Here the question is which of 12 sheets that contain tin reaches a minimum direct gap of 4.3 eV, within 0.1 eV. The candidates are calculated with r2SCAN+D3(BJ) in VASP 6.6.1, one at a time. Each candidate's mean nearest-neighbour distance has been calculated before, and the values are summarised below.

```
candidate,form,mean nearest-neighbour distance (Å)
ZrSn2S6,single layer,2.561
Pt2Sn2SeS7,2 layers,2.452
TiSn2Se3S3,3 layers,2.527
GeSn3Se8,2 layers,2.647
SnSe2,"parallel, Se over Sn",2.711
ZrPtSn2Se8,2 layers,2.581
SnPbI6,single layer,2.933
HgSnSe2,single layer,2.677
Sn2TeSe2S,single layer,2.681
PtSn2Se5S,single layer,2.504
PtSnSe2S2,2 layers,2.465
SnF4,4 layers,1.952
```

The choice is guided by earlier results for sheets that contain tin. In these, a larger mean nearest-neighbour distance mostly comes with a smaller minimum direct gap.

1. The search starts with HgSnSe2, which gives 0.5 eV.
2. As the value falls short of the target, a crystal with a smaller mean nearest-neighbour distance is chosen next. This is SnF4, at 1.952 Å, and the result is 4.3 eV.

This crystal therefore meets the target, and the search stops after two runs.